Which of 13 carbon-doped crystals has a substitution energy of -0.715 eV, within 0.100 eV, is determined by calculating the substitution energy of one candidate at a time with PBE in Quantum ESPRESSO. Values of change in volume per atom for the candidates, as obtained in earlier calculations, are collected below.

| candidate | crystal structure | defect | change in volume (%) |
|---|---|---|---|
| YSc2N3 | C2/m | C-doped, cell of 24 atoms | 0.855 |
| HfTiN2 | P4/mmm | C-doped, cell of 32 atoms | 0.469 |
| Ge3N4 | I-43d | C-doped, cell of 28 atoms | 1.032 |
| Ca2HN | P-3m1 | C-doped, cell of 36 atoms | 1.433 |
| Ca2NCl | P-3m1 | C-doped, cell of 36 atoms | 1.243 |
| AlAs | zinc blende | C-doped, cell of 32 atoms | -4.151 |
| GaN | wurtzite | C-doped, cell of 36 atoms | 0.651 |
| Sc2InN3 | P-3m1 | C-doped, cell of 24 atoms | 0.973 |
| Sc4InN5 | C2/m | C-doped, cell of 30 atoms | 0.837 |
| BaGa2H2 | P-3m1 | C-doped, cell of 30 atoms | 4.304 |
| Ti2NbN3 | P-3m1 | C-doped, cell of 24 atoms | 0.490 |
| Si2N2O | Cmc2_1 | C-doped, cell of 30 atoms | 1.437 |
| WN | WC type | C-doped, +1.2% biaxial strain in the (0001) plane, cell of 36 atoms | -0.087 |

The selection relies on a trend seen in earlier results for carbon-doped crystals: a larger change in volume per atom mostly accompanies a higher substitution energy. The search begins with C-doped HfTiN2, which gives 1.312 eV. This is above the target, so a crystal with a smaller change in volume per atom is taken next: C-doped WN, with a change in volume per atom of -0.087 %. It gives -0.701 eV. The result agrees with the target of -0.715 eV within the tolerance, and this crystal is therefore the one that was sought.